Among 11 crystals of space group P-3m1, one is sought whose density of states near the Fermi level equals 0.17 states/eV per atom, to within 0.04 states/eV per atom. Candidates are calculated one after another with optB88-vdW, using CP2K 2026.2. Structural relaxation preceded these calculations and was performed with r2SCAN. The candidates and their known values of the mean atomic mass are presented in the following table.

```
candidate  mean atomic mass (u)
TaW2MoN4                     88
Ga2PbH2                      70
SrGa2H2                      46
RuMo                         99
CaGa2H2                      36
AgPtBi2                     180
RhRu                        102
IrRu                        147
BaGa2H2                      56
Ti3SbO2                      50
HfMo3N4                      65
```

For crystals of space group P-3m1, the mean atomic mass and the density of states near the Fermi level have been found to rise together in most cases, which informs the selection of the next candidate.

The initial candidate, AgPtBi2, gives a value of 0.37 states/eV per atom. This result is too high, so a crystal with a lower mean atomic mass is taken next: IrRu, whose mean atomic mass is 147 u. It gives 0.89 states/eV per atom. The result for IrRu moved away from the target, contrary to the rule of thumb, which shows that the mean atomic mass does not determine the outcome alone. The search continues nonetheless. As the result is too high, Ga2PbH2 is chosen next, its mean atomic mass of 70 u being lower. It produces 0.17 states/eV per atom. Accordingly, this is the crystal sought, and no further candidates need to be examined.